## A search over biaxial strain in the (010) plane for a target volume per atom of Co2MoB4 (Immm)

At which biaxial strain in the (010) plane does Co2MoB4 (Immm) have a volume per atom of 7.921 Å³, within 0.030 Å³? We answer this question with PBEsol calculations in GPAW. For this question, the available settings are -3, -1.5, 0, +1.5 and +3 %, and we cannot compute any values in between.

At 0 %, our first run yields 8.057 Å³. So far the result is too high. We know that stretching a crystal usually gives it more volume. This points to −3 %, which yields 7.750 Å³. The last two runs suggest, by a straight line, that the target lies at about −1.3 %. We therefore run at −1.5 %, the closest available choice, and get 7.903 Å³. The search stops here, with three runs in total, because this value matches 7.921 Å³ closely enough.